Our task is to find the biaxial strain in the (111) plane that brings the density of Ga4PN3 (P-43m) to 5.66 g/cm³, within 0.02 g/cm³. Each trial is a calculation with PBEsol, run in VASP 6.6.1. The available settings are limited to -2, -1, 0, +1 and +2 %. Other settings cannot be computed.

At 0 %, the starting point, the value comes out as 5.48 g/cm³. Here the result is too low. Since stretching a crystal usually lowers its density, we can tell where to look rather than guess. The next run uses -2 %, and it yields 5.65 g/cm³. The result lies within the tolerance, so no further runs are needed.